Searching crystals of three elements for a given longitudinal speed of sound

Which of 10 crystals of three elements has a longitudinal speed of sound of 6.60 km/s, to within 0.09 km/s? We calculate the longitudinal speed of sound for one candidate at a time, using PBEsol in VASP.

For each candidate we already know the mean atomic mass, as shown in the following table.

```
candidate	mean atomic mass (u)
ZnBeS2 (I-42d)	34.63
BaMoO4 (I4_1/a)	49.55
NbMoN2 (Pmm2)	54.22
LiAl2Ru (Heusler)	40.49
AlGa4P5 (R3m)	46.07
Mg3AsP (Cmme)	35.76
CdZnS2 (P-4m2)	60.48
ZrHfO4 (P2_1/m)	55.62
CsRb3Cl4 (Im-3m)	66.39
CoNiW2 (Pmmm)	121.33
```

Earlier results for crystals of three elements show that mean atomic mass and longitudinal speed of sound mostly move in opposite directions, so that a higher mean atomic mass tends to go with a smaller value of longitudinal speed of sound. We use this to guide the choice among the candidates.

Beginning with CoNiW2, we find 5.48 km/s. This is too low, so we turn to a crystal with a lower mean atomic mass: CsRb3Cl4, whose mean atomic mass is 66.39 u. It gives 3.11 km/s. The step to CsRb3Cl4 went against the rule of thumb and away from the target. The mean atomic mass alone does not settle the matter, so we go on. Since the result is too low, we choose ZnBeS2, whose mean atomic mass of 34.63 u is lower. The calculation gives 6.59 km/s. This is the crystal we were looking for, and it took three runs to find it.